## Finding the strain along [010] under uniaxial stress that gives GaInO3 (Cm) a chosen density

At what strain along [010] under uniaxial stress does the density of GaInO3 (Cm) come to 6.11 g/cm³, give or take 0.01 g/cm³? This search answers the question with PBE+D3 calculations run in CP2K 2026.2. Runs are available at -3, -1.5, 0, +1.5 and +3 % and at no other settings.

At -3 %, the starting point, the calculation yields 6.30 g/cm³. The value obtained so far is too high. Since stretching a crystal usually lowers its density, the next run uses 0 %, which gives 6.20 g/cm³. The linear estimate from the last two runs is about +2.7 %. The nearest setting we can use is +3 %, and it gives 6.11 g/cm³. The target is reached at +3 %, where the result is 6.11 g/cm³. In total the search needed three runs.